# Picking a crystal with a set maximum zone-centre phonon frequency without LO shift from crystals of space group Amm2 that contain aluminium

The question is which of 10 crystals of space group Amm2 that contain aluminium has a maximum zone-centre phonon frequency without LO shift of 353.96 cm⁻¹, within 20.00 cm⁻¹. The maximum zone-centre phonon frequency without LO shift is calculated with PET-MAD-S 1.6 in UPET, one candidate at a time. From earlier calculations, the bulk modulus of each candidate is already known:

```
candidate   bulk modulus (GPa)
VAlPb2O6                 109.6
NbAlRu                   183.4
Al11Ga                    82.3
AlB3P2N2                 164.0
Al4As3P                   70.3
Al5GaN6                  204.9
TiTaAl2                  125.3
Ti3Al4Mo3                149.6
Y4Al4SiGe3                81.6
TaAlRu                   195.9
```

Earlier results for crystals of space group Amm2 that contain aluminium show that those with a higher bulk modulus mostly have a higher maximum zone-centre phonon frequency without LO shift, which helps guide the choice. For Al5GaN6, the first candidate, the calculation gives 833.76 cm⁻¹. To bring the value down, Al11Ga is next, as its bulk modulus is lower (82.3 GPa). The result is 329.69 cm⁻¹. That is too low, so a crystal with a higher bulk modulus comes next: VAlPb2O6, whose bulk modulus is 109.6 GPa. It gives 782.67 cm⁻¹. Unfortunately the search came up empty. What I have so far, combined with the rule used to pick candidates, says the wanted bulk modulus lies between 82.3 GPa and 109.6 GPa. None of the untried candidates falls in that range. Closest was Al11Ga, at 329.69 cm⁻¹.